## A search over crystals of space group Pmmm that contain nitrogen for a chosen value of density of states near the Fermi level

Which of 9 crystals of space group Pmmm that contain nitrogen has a density of states near the Fermi level of 0.312 states/eV per atom, to within 0.004 states/eV per atom? We calculate the density of states near the Fermi level with r2SCAN in the unnamed code, one candidate at a time.

We start from values of volume per atom that were already calculated for every candidate:

```
candidate	volume per atom (Å³)
Hf3TiN4	11.151
ZrHfTi2N4	10.801
Ti3NbN4	9.816
ZrHf3N4	11.709
ZrTi3N4	10.204
Hf3VN4	11.178
Hf3NbN4	11.402
Ti3MoN4	9.615
HfTi3N4	10.104
```

Among crystals of space group Pmmm that contain nitrogen, a larger volume per atom has mostly gone together with a lower density of states near the Fermi level in earlier results, and this guides our choice. The search opens with ZrTi3N4. Its density of states near the Fermi level is 0.389 states/eV per atom. Too high, then, and so the next candidate should have a larger volume per atom. We take ZrHfTi2N4 (10.801 Å³) and find 0.406 states/eV per atom. The result for ZrHfTi2N4 moved away from the target, against the rule of thumb, so the volume per atom is not all that counts. We continue the search. Since we are above the target, we choose a crystal with a larger volume per atom. ZrHf3N4, at 11.709 Å³, gives 0.299 states/eV per atom. By a straight-line estimate, we want a volume per atom of about 11.599 Å³. The remaining candidate closest to this is Hf3NbN4, at 11.402 Å³, and it gives 0.314 states/eV per atom. At 0.314 states/eV per atom, Hf3NbN4 meets the target of 0.312 states/eV per atom. This ends the search after four runs.